We determine, through calculations with PBE in GPAW, the strain along [0001] under uniaxial stress at which the maximum zone-centre phonon frequency without LO shift of Ag (hcp) equals 165.0 cm⁻¹ within 0.6 cm⁻¹. Because the runs could be performed only at -1, -0.5, 0, +0.5 and +1 %, the search for the wanted value is restricted to these settings.

The first run, at 0 %, gives 158.6 cm⁻¹.

That value falls short of the target, but one run alone does not tell which way to move, so we add a run at +1 %, which gives 152.9 cm⁻¹.

A straight line through the last two runs reaches the target at about -1.12 %. The nearest available setting is -1 %, which gives 164.6 cm⁻¹.

This lies within the tolerance, so the search ends here.